The task is to find, among 15 crystals that contain carbon, a crystal whose mean nearest-neighbour distance is 2.038 Å. A deviation of 0.030 Å is allowed. The calculations use PET-MAD-S 1.6 in UPET 0.3.1, one crystal after another.

The table lists the known mean atomic mass of each candidate.

```
candidate	structure	mean atomic mass (u)
Ta5MoC6	P-3m1	89.4
SiC2	P3m1	17.4
HfTiBC	Pmc2_1	62.3
SiC2	P-3m1	17.4
NbW3C2N2	Pmm2	87.1
TaNb3C4	Pmm2	63.5
WC	zinc blende	97.9
Rb4PdPtC4	P-3m1	69.1
Ta3Nb2Si3C2	Imm2	83.7
ZrWC	Pm	95.7
ZrWC	P4_2/mcm	95.7
Al7CCl12	R-3	31.3
Si7SnC8	R3m	25.7
HfC	WC type	95.3
MoSiC2	P6_3mc	37.0
```

What do earlier results tell us? For crystals that contain carbon, the mean nearest-neighbour distance is mostly larger when the mean atomic mass is higher. We pick candidates with this in mind.

First we calculate TaNb3C4. This gives 2.229 Å.

We are too high. A crystal with a lower mean atomic mass should help. MoSiC2 has 37.0 u and gives 1.923 Å.

Too low. We move to a higher mean atomic mass and choose HfTiBC (62.3 u). This gives 2.054 Å.

The search ends here, since this crystal is the one we looked for.